We had 12 crystals that contain silicon and wanted one with a band gap of 1.066 eV, give or take 0.200 eV. Each candidate took its own WC calculation in SIESTA, one after the other. We did not relax the structures in these runs. That had been done beforehand with PBE.

The mean atomic mass of every candidate was already known and was listed as follows.

```
candidate,structure,mean atomic mass (u)
ZrSiGeO6,P2,32
Pd2SiGe,Pmn2_1,78
SiGeSn2O8,Imm2,39
BaAl2Si2,Pnma,49
ZrSi5N8,Pm,25
SiGe,R3m,50
Si2Sn,Imm2,58
HfSiC2,R3m,58
Pt2RuMo3Si3,P3m1,96
HfSi3O8,C2,33
Ni2SiGe,Pmm2,55
Mn2GaAg4Si,R-3m,80
```

The choice was guided by earlier results for crystals that contain silicon, where those with a higher mean atomic mass mostly had a smaller band gap. The search began with Pd2SiGe, at 0.000 eV. To bring the value up, the next pick had a lower mean atomic mass. It was Si2Sn, whose mean atomic mass was 58 u, and the result was 0.222 eV. It was too low, so we went for a crystal with a lower mean atomic mass. That was BaAl2Si2, at 49 u, and it came out at 0.000 eV. BaAl2Si2 broke the rule of thumb and moved away from the target, so more than mean atomic mass was at play. The search went on. With the result below the target, we chose HfSi3O8, which had a lower mean atomic mass at 33 u, and got 5.553 eV. With the result above the target, we chose SiGeSn2O8, which had a higher mean atomic mass at 39 u, and got 1.098 eV. So this was the crystal we had been looking for.